The task is to find, among 11 crystals that contain cadmium, the one with a band gap of 1.4 eV within 0.1 eV. Calculations with PBE0@PBE in GPAW treat the candidates one by one. A separate method, r2SCAN, supplies the relaxed crystal structures used here.

The candidates and their known mean atomic masses are as follows.

| candidate | structure | mean atomic mass (u) |
|---|---|---|
| K2CdSe2O6 | R-3m | 40.4 |
| Zn3CdSe3S | R3m | 72.2 |
| MgCd2SeS2 | Imm2 | 65.4 |
| Cd3SeS2 | Cm | 80.1 |
| Cd4PbS5 | C2/m | 81.7 |
| CaCd2P2 | P-3m1 | 65.4 |
| Cd5Hg3SeS7 | P3m1 | 91.7 |
| Mg2Zn3CdO6 | Cm | 37.8 |
| SrCd2As2 | P-3m1 | 92.5 |
| CdGe2SnN4 | Cm | 54.1 |
| Cd5PbS6 | Cm | 80.1 |

The search relies on a trend from earlier results for crystals that contain cadmium: where the mean atomic mass is higher, the band gap is mostly smaller.

The first result, for Mg2Zn3CdO6, is 3.6 eV. The value is too high, so MgCd2SeS2, with a higher mean atomic mass of 65.4 u, comes next and gives 3.2 eV. Since the value lies above the target, the search picks Cd5Hg3SeS7, whose mean atomic mass of 91.7 u is higher. It gives 1.6 eV. Too high. A candidate with a higher mean atomic mass follows, namely SrCd2As2 at 92.5 u, and yields 1.4 eV. The search ends here, after four runs, with this crystal as the answer.